## Locating the strain along [110] under uniaxial stress at which BaIF (P4/nmm) attains a given mean nearest-neighbour distance

At what strain along [110] under uniaxial stress does the mean nearest-neighbour distance of BaIF (P4/nmm) reach 2.9893 Å, within 0.0010 Å? We answer this with PBE calculations in the unnamed code. Runs are limited to -2.25, -1.5, -0.75 and 0 %, and no intermediate settings are available.

At 0 %, the starting point, the result is 3.0089 Å. Physically, stretching a crystal usually moves its atoms apart. As the value so far is too high, the next run was made with -1.5 %, which yields 2.9950 Å. A linear estimate from the last two results places the target near -2.12 %. We therefore run at -2.25 %, the closest available setting, and obtain 2.9887 Å. The deviation from the target is now within the tolerance. In all, three runs were made.